For CuAg (P2_1/m) I looked for the strain along [001] under uniaxial stress that gives a uniaxial stress of 0.9 GPa, accepting a deviation of up to 0.1 GPa. The calculations were done with PBEsol in SIESTA 5.4.2. I can run the calculation at -1.5, -0.75, +0.75 and +1.5 % and at no other setting.

The first run, at +1.5 %, gives 1.6 GPa.

It is known that more stretching needs more tensile stress. The value I have is too high, so I stepped to +0.75 % on the appropriate side and obtained 0.9 GPa. That meets the target within tolerance. I ended the search after two runs.